### Locating the biaxial strain in the (0001) plane at which WMoTe3Se (P3m1) attains a target mean nearest-neighbour distance

We determine the biaxial strain in the (0001) plane at which the mean nearest-neighbour distance of WMoTe3Se (P3m1) reaches 2.6607 Å to within 0.0010 Å, using rev-vdW-DF2 calculations in VASP. Runs are available exclusively at -3, -2, -1 and 0 %, and no intermediate settings were examined.

The first calculation, at 0 %, gives 2.6751 Å.

The result to date is too high. It is established that stretching a crystal usually moves its atoms apart, so the search continues with −2 %, for which a value of 2.6632 Å is obtained.

Moving further in the same direction, to −3 %, is required, as the last step did not go far enough. The result is 2.6578 Å.

The target of 2.6607 Å lies between the results for the adjacent settings −3 % and −2 %, yet neither falls within the tolerance. The closer of the two is −2 %, at 2.6632 Å, and linear interpolation places the target at approximately −2.5 %.